## On the biaxial strain in the (0001) plane required for a given band gap of MnSe (rock salt)

This problem asks for the biaxial strain in the (0001) plane that brings the band gap of MnSe (rock salt) to 1.587 eV, within 0.020 eV. Each run is an AM05+U calculation in VASP 6.6.1. Prior to the calculations, each crystal structure had been relaxed with PBEsol. Runs are possible at -1.5, -0.75, 0, +0.75 and +1.5 %, and at no intermediate or other setting.

The initial calculation at -1.5 % yields 1.294 eV.

The first run, at the extreme setting, gave a value that was too low, which leaves only one direction open. The run at 0 % comes next and yields 1.500 eV.

A straight line through the last two runs reaches the target at about +0.63 %. The nearest available setting is +0.75 %, which gives 1.587 eV.

This result is acceptable within the tolerance, which ends the search.